For TiSeS (single layer), the strain along the line at right angles to a shortest lattice vector under uniaxial stress giving a maximum zone-centre phonon frequency without LO shift of 367.61 cm⁻¹ within 0.70 cm⁻¹ is searched for, using PBEsol as implemented in VASP. The settings considered here are restricted to 0, +1, +2 and +4 %.

The first run, at 0 %, yields 371.32 cm⁻¹. The first calculation used the setting at one end of the range and gave a value above the target. The search was accordingly restricted to the remaining side, where +1 % yielded 368.07 cm⁻¹. With this value, the target of 367.61 cm⁻¹ is met within the tolerance, so the search was ended after two runs.